Which of the 11 crystals that contain germanium has a density of 12.0 g/cm³, to within 0.3 g/cm³? The density is calculated for one candidate at a time with PBEsol in VASP.

For all candidates, the mean atomic mass is available in advance:

```
candidate	mean atomic mass (u)
GeSn (R-3m)	96
Mg4SiGeO8 (F-43m)	23
Pt6Si2Ge (P31m)	144
LaLuMgGe2 (Cmmm)	97
Li2Ta2SiGeO10 (C2)	40
Na6GeS (P-6m2)	30
Ge4SeS3 (R-3m)	58
Cd2GeSnP4 (Fmm2)	68
Co3PdSi3Ge (R3)	55
Mg2HfGeO6 (Cm)	40
GePb3C2 (P6_3mc)	120
```

In earlier results for crystals that contain germanium, crystals whose mean atomic mass is higher mostly have a density that is higher as well. This trend steers the search.

1. The first candidate is LaLuMgGe2, with a calculated density of 7.0 g/cm³.
2. Too low. The next choice is Pt6Si2Ge, whose mean atomic mass of 144 u is higher, and it yields 16.3 g/cm³.
3. Drawing a straight line through the two most recent results points to a mean atomic mass near 122 u. We therefore try GePb3C2 (120 u) and obtain 8.9 g/cm³.

After three runs, the workflow stops without finding a suitable crystal. The rule that guided the search, taken together with the values obtained, places the required mean atomic mass between 120 u and 144 u. No untried candidate lies within that interval. The nearest value came from GePb3C2, with 8.9 g/cm³.